The pressure at which MgSnN2 (P3m1) reaches a given mean nearest-neighbour distance

The question here is what pressure brings the mean nearest-neighbour distance of MgSnN2 (P3m1) to 1.9858 Å, within 0.0060 Å. Runs with PBEsol in VASP are used to find it. The settings covered by the runs are 0, 5, 10 and 20 GPa. No other settings can be checked with this data.

The search starts at 20 GPa, where the result is 1.9742 Å. We know that pressure usually brings the atoms closer together. With the value so far too low, the next run is placed at 5 GPa. It gives 2.0250 Å. The target lies between the results at 5 GPa and 20 GPa, so the next run is at 10 GPa, between the two. It gives 2.0058 Å. Between the neighbouring settings 10 GPa and 20 GPa, the result passes through the target of 1.9858 Å. Neither of the two results is within the tolerance, however, so no setting is accepted. The closest result comes from 20 GPa and is 1.9742 Å. A linear estimate places the target at about 16.3 GPa.